For SnSiO4 (Cmmm), we want a gap between filled and empty levels of 2.14 eV (within 0.07 eV) and ask which share of O replaced by N gives it. Calculations with PBEsol in the unnamed code were used to find out. The calculations could be done at 0, 3.12, 6.25 and 12.5 % only.

We started at 12.5 % and got 0.63 eV. The value from the first run, at the extreme setting, was too low. With only one direction left to go, we moved on to 3.12 %. This run gave 1.04 eV. The direction was right but the step too short. At 0 %, further along, the result is 2.11 eV. This is close enough to 2.14 eV, and we are done after three runs.